This run series determines the biaxial strain in the (010) plane at which the strain normal to the plane of Mg2As2O7 (C2/m) reaches -2.780 %, within 0.300 %. Each run is a PET-OMat-S calculation in UPET. The available settings are limited to -3, -1.5, +1.5 and +3 %.

A first calculation is made at -3 %. It returns 3.304 %. The value so far is too high. Since a crystal that is stretched in a plane usually gets thinner across it, the next setting is taken from the side this points to. That setting is +1.5 %. It gives -1.443 %.

Fitting a straight line to the last two runs gives an estimate of +2.8 %. The run is made at +3 %, the nearest available setting. The result is -2.722 %. The target of -2.780 % is reached within the tolerance. The search stops after three runs.